We seek the pressure at which the mean nearest-neighbour distance of AlGa2In3N6 (Cm) reaches 1.9831 Å within 0.0020 Å, using calculations with PBE in VASP 6.6.1. The accessible settings are limited to 0, 4, 8 and 12 GPa.

Starting at 0 GPa, the result is 2.0158 Å.

As pressure usually brings the atoms closer together and the result so far is too high, the search moves to 4 GPa, giving 1.9990 Å.

A linear estimate from the last two runs puts the target at about 7.8 GPa. The nearest setting available is 8 GPa, which gives 1.9840 Å.

The result matches the target of 1.9831 Å within tolerance, and no further runs are needed.